The task is to determine the strain along [001] under uniaxial stress that brings the density of Ir (fcc) to 22.228 g/cm³ within 0.020 g/cm³. All runs use PBEsol+SOC in VASP 6.6.1. The set of permitted settings is 0, +1.2, +2.4 and +3.6 %. Runs outside this set are not possible.

The search starts at 0 %, which gives 22.607 g/cm³.

The current value is too high. Since stretching a crystal usually lowers its density, the next run uses +2.4 %. It gives 22.367 g/cm³.

The last two runs, joined by a straight line, give an estimate of about +3.8 %. The next run is at +3.6 %, the nearest setting available, and gives 22.241 g/cm³.

This is within tolerance of the target, and the search ends.